We want the strain along [100] under uniaxial stress that brings the mean nearest-neighbour distance of KCu4Se3 (P4/mmm) to 2.560 Å, to within 0.001 Å. Calculations with r2SCAN in VASP 6.6.1 are used to find it. In this workflow the setting can take the values -1.2, 0, +1.2 and +2.4 % and nothing in between.

At 0 %, the first calculation gives 2.557 Å.

The current value is too low. Since stretching a crystal usually moves its atoms apart, the next setting has to lie on the side that corrects this, which is +1.2 %. It gives 2.560 Å. That is close enough to 2.560 Å to fall within the tolerance, and the search stops after two runs.